Exercise: find the biaxial strain in its plane for which the ionisation energy of ZrMo2O8 (single layer) equals 9.155 eV to within 0.004 eV. We use r2SCAN, as implemented in VASP. The allowed settings are 0, +0.5, +1 and +2 %, and no others.

Start with a run at 0 %. This gives 9.196 eV. The first setting lies at the end of the range. Its value is too high. So the search continues on the one side that is left, with +1 %. This gives 9.158 eV. The result at +1 %, 9.158 eV, is close enough to 9.155 eV. We stop after two runs.